The question here is at which pressure the density of NbV2Si6 (C222) reaches 5.127 g/cm³, within 0.008 g/cm³. Calculations with PBEsol in GPAW 26.7.0 are used to answer it. Calculations are available only at the following settings: 0, 2, 4 and 6 GPa.

Starting at 6 GPa, the result is 5.226 g/cm³.

With the result too high, we can rely on a simple physical fact: pressure raises the density. The setting that this suggests next is 2 GPa, and it gives 5.123 g/cm³. With that, the target is met within the tolerance, and the search ends.